The aim is to find, among 14 crystals of space group Pmmm that contain platinum, one whose Fermi velocity is 6.77 ×10⁵ m/s within 0.20 ×10⁵ m/s. Candidates are done one at a time, with PBEsol in VASP 6.6.1.

For each candidate, the volume per atom is already known from earlier calculations. The values follow.

| candidate | volume per atom (Å³) |
|---|---|
| CoNiPtW | 12.655 |
| PdPt3 | 14.858 |
| NiPtW2 | 14.134 |
| Ni2PdPt | 12.720 |
| FeNiPt2 | 13.109 |
| GaCuAgPt | 14.319 |
| Fe2PdPt | 13.290 |
| PdPtTe2 | 26.315 |
| PtRu3 | 13.732 |
| ZnAgPt2 | 14.913 |
| TiCoCuPt | 12.693 |
| MnNi2Pt | 12.108 |
| Cu3Pt | 12.388 |
| Ni3Pt | 11.684 |

In crystals of space group Pmmm that contain platinum, volume per atom and Fermi velocity mostly rise together, according to earlier results. So a larger volume per atom points to a higher Fermi velocity. This guides the choice.

The search starts with Fe2PdPt. The result is 4.43 ×10⁵ m/s. The result is below the target, so a crystal with a larger volume per atom comes next. This is ZnAgPt2, with 14.913 Å³. Its result is 7.96 ×10⁵ m/s. A straight line through the last two results puts the target at a volume per atom of about 14.366 Å³. Of the candidates left, GaCuAgPt is closest, at 14.319 Å³. It gives 6.76 ×10⁵ m/s. This is the crystal sought. The search took three runs.